A crystal with a formation energy of −2.1915 eV/atom, within 0.0500 eV/atom, was searched for among 9 crystals of space group P-3m1. To this end, the formation energy was computed with SIESTA 5.4.2, using PBEsol+D3, for one candidate at a time. Below, the mean nearest-neighbour distance known from earlier calculations is tabulated for each of the candidates.

| candidate | mean nearest-neighbour distance (Å) |
|---|---|
| Cs3BrCl2 | 3.47 |
| MgB2Cl8 | 1.92 |
| MgB2Br8 | 2.08 |
| MgB2I8 | 2.31 |
| MgZnO2 | 2.11 |
| AlGaAg2O4 | 1.99 |
| Mg3H4O5 | 1.35 |
| Na3BrCl2 | 2.83 |
| Rb3BrCl2 | 3.31 |

For crystals of space group P-3m1, earlier results indicate that the formation energy is mostly lower when the mean nearest-neighbour distance is larger. This relation was applied in selecting the candidates.

Initially, MgB2I8 was calculated, and its formation energy was found to be −0.5505 eV/atom. The value being above the target, the next candidate was Cs3BrCl2, which has a larger mean nearest-neighbour distance (3.47 Å). It gave −2.3290 eV/atom. A straight line through the last two results put the target at a mean nearest-neighbour distance of about 3.38 Å. Of the candidates left, Rb3BrCl2 came nearest, at 3.31 Å, and gave −2.2486 eV/atom. As the value was too low, Na3BrCl2 was taken next because of its smaller mean nearest-neighbour distance of 2.83 Å. A value of −2.0288 eV/atom was obtained. The search was ended without a match after four runs. From the results obtained and the rule used to guide the search, the wanted crystal would be expected to have a mean nearest-neighbour distance between 2.83 Å and 3.31 Å, but none of the untried candidates falls within this interval. The closest value was found for Rb3BrCl2, at −2.2486 eV/atom.